## Finding the strain along [11-20] under uniaxial stress that gives Al10WMo (P312) the wanted density

Using PBEsol in VASP 6.6.1, we look for the strain along [11-20] under uniaxial stress at which Al10WMo (P312) has a density of 4.99 g/cm³, give or take 0.01 g/cm³. The settings we can compute are limited to -1, 0, +1 and +2 %.

At 0 %, the first run gives 5.02 g/cm³.

With the value too high at this point, the physics helps: stretching a crystal usually lowers its density. Following that, the next setting is +2 %, which gave 4.96 g/cm³.

From a straight line through the two latest points, the target should lie near +1.0 %. At +1 %, the nearest available setting, we get 4.99 g/cm³.

That is within the tolerance, so the search stops here.